# Tuning AlAs (zinc blende) to a wanted mean nearest-neighbour distance by varying the share of As replaced by P

To find the share of As replaced by P that brings the mean nearest-neighbour distance of AlAs (zinc blende) to 2.3700 Å (within 0.0050 Å), I ran a series of PBEsol calculations with Quantum ESPRESSO 7.5. The settings available are 0, 25, 50, 75 and 100 %. No other values can be run.

The first run, at 0 %, gives 2.4593 Å. Too high on the first try, and that try was already at one end of the range. So the remaining candidates all lie on one side, and the next run uses 50 %, giving 2.3988 Å. A straight line through the last two runs reaches the target at about 74 %. The nearest available setting is 75 %, which gives 2.3832 Å. From the last two results, a straight line hits the target at roughly 96 %. The nearest setting, 100 %, gives 2.3675 Å. That meets the target within the tolerance, and the search ends here.